The question is which of 13 crystals of two elements has a minimum direct gap of 2.58 eV, within 0.20 eV. The minimum direct gap is calculated for one candidate at a time with LDA in the unnamed code.

Earlier calculations give the volume per atom of each candidate. The table lists these values.

```
candidate    structure  volume per atom (Å³)
HfO2            rutile                12.178
GeS2             I-42d                22.010
Si11Ge              R3                19.848
CaO          rock salt                13.041
InTe               R3m                33.569
GaP        zinc blende                19.587
SnS2            P6_3mc                21.746
Ta2O5           I4/mmm                18.453
SnO2          P4_2/nmc                11.063
SiO2            P6_222                13.497
Al2O3             R-3c                 8.323
SiGe3              R3m                21.455
TiO2          P4_2/nmc                 9.310
```

Among crystals of two elements, a larger volume per atom mostly goes with a smaller minimum direct gap. This rule comes from earlier results. It is used to pick the next candidate. The search starts with SnS2. The result is 1.25 eV. The result falls short. Next comes Ta2O5, with a smaller volume per atom of 18.453 Å³. The calculation gives 1.59 eV. The last two results, joined by a straight line, suggest a volume per atom of about 8.865 Å³. Among those left, TiO2 (9.310 Å³) is closest, and it gives 2.45 eV. This crystal meets the target of 2.58 eV. The search ends here.